## Adjustment of biaxial strain in the (0001) plane to reach the required volume per atom of MgZnO2 (P3m1)

This memo records a search for the biaxial strain in the (0001) plane at which MgZnO2 (P3m1) has a volume per atom of 12.394 Å³, within 0.010 Å³, using PBE in VASP 6.6.1. The accessible settings are limited to 0, +1, +2 and +3 %.

At 0 %, the first result is 12.278 Å³. The current value is too low. Since stretching a crystal usually gives it more volume, the next run uses +1 %. It gives 12.391 Å³. This satisfies the tolerance, so no further runs are needed. Total: two runs.